Using AM05 in Quantum ESPRESSO 7.5, the band gap of 11 crystals of two elements is calculated one at a time until one comes to 3.00 eV, within 0.09 eV. Before these calculations, the structures had been relaxed with PBEsol. We already know the mean atomic mass of all the candidates. They are listed here:

| candidate | mean atomic mass (u) |
|---|---|
| Ta2O5 (Pmm2) | 63 |
| YCo5 (P6/mmm) | 64 |
| Fe3N4 (Fd-3m) | 32 |
| Ta3C2 (P6_3/mmc) | 113 |
| Sc2O3 (R3m) | 28 |
| SbO2 (C2/c) | 51 |
| Pd2Si (Pnnm) | 80 |
| Nb2O5 (Pmm2) | 38 |
| AsO2 (C2/c) | 36 |
| Si3Ge (R3m) | 39 |
| TiO2 (P4_2/mnm) | 27 |

In earlier results for crystals of two elements, the ones with a higher mean atomic mass were mostly the ones whose band gap was smaller, and that guided the order of the search.

Starting with Ta3C2, the result was 0.00 eV. Since the result is below the target, I moved to a lower mean atomic mass and took Si3Ge (39 u), which gave 0.46 eV. The value is too low, so the next choice was Sc2O3, whose mean atomic mass is lower at 28 u. It came out at 2.99 eV. Since that is close enough to 3.00 eV, this crystal is the one the search was meant to find, and the search ends after three runs.